To identify the strain along [0001] under uniaxial stress giving a uniaxial stress of 1.3 GPa (tolerance 0.1 GPa) for ScTe (NiAs type), we performed PBEsol calculations in Quantum ESPRESSO 7.5 at several settings. Runs are available at -2.4, -1.2, +1.2 and +2.4 % and at no other settings.

Starting at −1.2 %, we obtain −0.6 GPa.

Because more stretching needs more tensile stress, a result that is too low points towards +2.4 %. The calculation at that setting gives 1.3 GPa. With the target of 1.3 GPa now matched within the tolerance, the search ends after two runs.